A crystal with the wanted band gap among crystals that contain cadmium

Goal: find a crystal among 9 crystals that contain cadmium with a band gap of 1.344 eV ± 0.070 eV. Each candidate gets its own rSCAN run in VASP. The geometries used here were relaxed with PBEsol first.

For reference, the mean atomic mass of each candidate, known beforehand:

```json
[
  {"candidate": "Cd10Hg2Te10SeS", "structure": "P1", "mean atomic mass (u)": 121.3},
  {"candidate": "CdPb2TeSe2", "structure": "Imm2", "mean atomic mass (u)": 135.4},
  {"candidate": "CdS", "structure": "wurtzite", "mean atomic mass (u)": 72.2},
  {"candidate": "CdPbO2", "structure": "P2_1/m", "mean atomic mass (u)": 87.9},
  {"candidate": "LiIn2Cd", "structure": "F-43m", "mean atomic mass (u)": 87.2},
  {"candidate": "Zn2CdTe2Se", "structure": "I-4m2", "mean atomic mass (u)": 96.2},
  {"candidate": "ZnCd2S3", "structure": "P3m1", "mean atomic mass (u)": 64.4},
  {"candidate": "MgCdSe2", "structure": "Pmn2_1", "mean atomic mass (u)": 73.7},
  {"candidate": "PrTl2Cd", "structure": "Heusler", "mean atomic mass (u)": 165.5}
]
```

For crystals that contain cadmium, previous results show the band gap is mostly smaller where the mean atomic mass is higher. We use this to pick the next candidate.

First candidate: Cd10Hg2Te10SeS. Its band gap comes out at 0.743 eV.

That's too low, so next is a crystal with a lower mean atomic mass: Zn2CdTe2Se, at 96.2 u. It gives 1.344 eV.

So this crystal is the one, and no further candidates need checking.